The aim is to find which of 11 crystals that contain nickel has a density of 8.6 g/cm³, within 0.3 g/cm³, calculating one candidate at a time with SevenNet-0 in SevenNet. Known values of mean atomic mass for the candidates are collected below.

| candidate | mean atomic mass (u) |
|---|---|
| Ni3Pt (C2/m) | 92.79 |
| MnNiPdPt (Pmmm) | 103.78 |
| VNiSi (half-Heusler) | 45.91 |
| InNi (CsCl type) | 86.76 |
| NiRuGe (P4/nmm) | 77.46 |
| Ni2RhIrMo12 (Fm-3) | 97.74 |
| ZrTi2NiSi4 (Pm) | 44.75 |
| MnFeCo3Ni3 (P-4m2) | 57.96 |
| NiIrSiGe (Pmm2) | 87.91 |
| LaNi2B2C (I4/mmm) | 48.32 |
| FeNi2 (Cmmm) | 57.74 |

For crystals that contain nickel, earlier results indicate that density is mostly higher where mean atomic mass is higher. The search uses this to pick candidates.

For the first candidate, LaNi2B2C, the density comes out at 6.8 g/cm³.

The value lies below the target. A candidate with a higher mean atomic mass is needed. MnFeCo3Ni3, at 57.96 u, gives 8.8 g/cm³.

That matches 8.6 g/cm³ closely enough, so the search stops after two runs.